This section finds the strain along [100] under uniaxial stress giving W2Si3Ge (Amm2) a density of 10.38 g/cm³, within 0.02 g/cm³, using r2SCAN calculations in GPAW 26.7.0. Calculations are available only at -2.4, -1.2, 0, +1.2 and +2.4 %.

Starting value: 10.46 g/cm³ at 0 %. +2.4 % is chosen next. The value so far is too high, and stretching a crystal usually lowers its density. The run with +2.4 % gives 10.28 g/cm³. A linear estimate based on the last two runs gives +1.1 %. The closest available setting is +1.2 %. It yields 10.37 g/cm³. This value meets the target within the tolerance, and the search is finished after three runs.